Which of these 14 crystals that contain selenium comes to a maximum zone-centre phonon frequency without LO shift of 395 cm⁻¹, within 8 cm⁻¹? Each is calculated in turn with GFN1-xTB using tblite.

Previous calculations supply the following values of mean nearest-neighbour distance:

```
candidate     structure  mean nearest-neighbour distance (Å)
NbW3Se2S6          P3m1                                 2.44
W2SeS3            P-3m1                                 2.43
W2Mo2SeS7            Pm                                 2.43
HfW3Se4S4         P-6m2                                 2.50
ZnW6SiSe6           P-6                                 2.65
ZrW3Se5S3          P3m1                                 2.50
TaW3SeS7           P3m1                                 2.43
Nb2Mo2SeS7         P3m1                                 2.45
CdPb4Se5          I-4m2                                 2.83
WSeS              P-6m2                                 2.47
ZrW3Se8           P-6m2                                 2.55
BeSe        zinc blende                                 2.23
ZrTi3Se8           C222                                 2.48
NbW3SeS7             Pm                                 2.42
```

Within crystals that contain selenium, earlier results link a larger mean nearest-neighbour distance to a lower maximum zone-centre phonon frequency without LO shift in most cases. This points the search to the next candidate.

For ZrW3Se8, calculated first, the result is 299 cm⁻¹. Too low. The next candidate should have a smaller mean nearest-neighbour distance, so we take NbW3SeS7 (2.42 Å). Its result is 430 cm⁻¹. Based on a straight line through the last two values, the target lies at a mean nearest-neighbour distance of approximately 2.45 Å. The closest candidate not yet calculated is Nb2Mo2SeS7, at 2.45 Å, and its result is 396 cm⁻¹. Its value matches the target of 395 cm⁻¹ within the tolerance, so this is the crystal the search looked for.